**A search over the biaxial strain in the (0001) plane for a wanted density of MnCdO2 (R-3m)**

For MnCdO2 (R-3m), the biaxial strain in the (0001) plane is to be found at which the density comes to 6.472 g/cm³ ± 0.010 g/cm³. Each setting is calculated with MACE-MPA-0 in MACE. Calculations are available only at the following settings: 0, +0.75, +1.5 and +2.25 %.

The first run, at +0.75 %, gives 6.495 g/cm³. So far the result is too high. It is known that stretching a crystal usually lowers its density. The search therefore continues with +2.25 %, and the calculation returns 6.399 g/cm³. The target lies between the results at +0.75 % and +2.25 %, so the next run is at +1.5 %, between the two. It gives 6.447 g/cm³. No available setting meets the target. The neighbouring settings +0.75 % and +1.5 % give results on either side of 6.472 g/cm³, yet both fall outside the tolerance. Of the two, +0.75 % comes closest at 6.495 g/cm³, and linear interpolation places the target at about +1.11 %.